Which of 10 crystals that contain germanium has a band gap of 2.5 eV, within 0.1 eV, is determined with PBEsol in VASP, the band gap being calculated for one candidate at a time. All calculations were performed on structures relaxed with PBE.

The mean atomic mass of each candidate is already known and is listed below.

| candidate | structure | mean atomic mass (u) |
|---|---|---|
| VRu4Ge | P-6 | 87.98 |
| Si3Ge3N8 | R-3m | 29.59 |
| SiGe | Pm | 50.36 |
| Si5GeN8 | Pm | 23.22 |
| Si2GeN4 | P2_1/m | 26.40 |
| CaSiGe | P3m1 | 46.93 |
| Fe3Ge | Cu3Au type | 60.04 |
| InCuGeS4 | I-4 | 54.18 |
| Si10GeSn | Cm | 39.35 |
| SrGeS3 | R32 | 51.29 |

For crystals that contain germanium, a higher mean atomic mass has mostly been found together with a smaller band gap. The next candidate is chosen on this basis.

The search starts with Si2GeN4, giving 3.3 eV. Too high a value is obtained, so the search moves to a higher mean atomic mass. For Si10GeSn, with 39.35 u, the result is 0.2 eV. The last two results, joined by a straight line, suggest a mean atomic mass of about 29.74 u. Among those left, Si3Ge3N8 (29.59 u) is closest, and it gives 2.5 eV. With this result, the search is concluded. This crystal meets the target.